Calculations with VASP 6.6.1 at the rev-vdW-DF2 level were used to find the pressure for which the change in volume per atom of SnPbTeS (R3m) lies within 0.300 % of -7.605 %. Only a fixed set of settings could be run, namely 1.5, 3, 4.5 and 6 GPa.

The first run, at 3 GPa, gave -5.435 %. Too high a value and no indication of direction led to a second run, at 6 GPa, which yielded -9.623 %. From a straight line through the previous two runs, I estimated about 4.6 GPa. The nearest setting available was 4.5 GPa, where the value came out as -7.647 %. The result meets the target of -7.605 % within the tolerance, which ended the search after three runs.